Setting the volume per atom of BaZnSO (Cmcm) by adjusting the strain along [100] under uniaxial stress

Using the unnamed code at the PBEsol+U level, I search for the strain along [100] under uniaxial stress that brings the volume per atom of BaZnSO (Cmcm) to 18.728 Å³, with a tolerance of 0.010 Å³. For this question I was limited to -3, -2, -1 and 0 %.

The initial run at 0 % gives a value of 18.945 Å³. At this point my result was too high. It is known that stretching a crystal usually gives it more volume, so the next setting I chose was -1 %, and it yielded 18.873 Å³. A straight line through the last two runs reaches the target at about -3.0 %. The nearest available setting is -3 %, which gives 18.723 Å³. This matches the target of 18.728 Å³ within the tolerance, so I stopped the search after three runs.

The runs are summarized below in the order in which they were made.

| strain (%) | volume per atom (Å³) |
|---|---|
| 0 | 18.945 |
| -1 | 18.873 |
| -3 | 18.723 |